To find a crystal with a band gap of 4.85 eV (tolerance 0.20 eV) among 10 crystals that contain lithium, we calculated candidates individually with LDA in Elk 10.4.9. Prior to these calculations, all structures were relaxed with PBEsol.

Each candidate's mean atomic mass, known in advance, appears in the table below.

| candidate | mean atomic mass (u) |
|---|---|
| Li2S (antifluorite) | 15.3 |
| Li2Se (antifluorite) | 31.0 |
| Li2TiTa (Pmm2) | 60.7 |
| LiLaAg2 (P4/mmm) | 90.4 |
| LiGdAg2 (P4/mmm) | 95.0 |
| LiAgTe (half-Heusler) | 80.8 |
| BaLiF3 (cubic perovskite) | 40.3 |
| Li2O (antifluorite) | 10.0 |
| Li2CdPb (Heusler) | 83.4 |
| LiAl (Fd-3m) | 17.0 |

The choice of the next candidate was based on earlier results for crystals that contain lithium, in which a higher mean atomic mass mostly accompanies a smaller band gap.

With Li2S as the first candidate, the band gap is 3.15 eV. Being too low, the value calls for a lower mean atomic mass. For Li2O, with 10.0 u, the result is 4.85 eV. Since its value matches the target of 4.85 eV within the tolerance, this crystal is the one that was looked for.